For 10 crystals of two elements, the task is to find one whose minimum optical phonon frequency equals 93 cm⁻¹ within 7 cm⁻¹, by calculating the minimum optical phonon frequency of single candidates in GPAW 26.7.0 with r2SCAN.

For each candidate, the volume per atom has been obtained in earlier calculations. These values are listed here.

| candidate | structure | volume per atom (Å³) |
|---|---|---|
| LuIn3 | Cu3Au type | 23.581 |
| Si3Ge | C2/m | 20.822 |
| FeB2 | Pnma | 7.126 |
| HfBe2 | P6/mmm | 13.133 |
| TaGa | Cmmm | 16.460 |
| SiGe | P6_3mc | 21.442 |
| Al3Rh | Cu3Au type | 14.303 |
| MnCo | WC type | 10.164 |
| Al3W | I4/mmm | 14.966 |
| Ti3Au | Cu3Au type | 16.707 |

The choice of candidates is guided by earlier results for crystals of two elements, in which a larger volume per atom mostly goes with a lower minimum optical phonon frequency. A first calculation for Al3Rh gave a minimum optical phonon frequency of 147 cm⁻¹. As the last result is too high, Ti3Au, with a larger volume per atom (16.707 Å³), was calculated next and gave 145 cm⁻¹. Since the value was above the target, Si3Ge was tried next, with a larger volume per atom of 20.822 Å³. The result was 99 cm⁻¹. With this result inside the tolerance, the search among the crystals was concluded after three runs.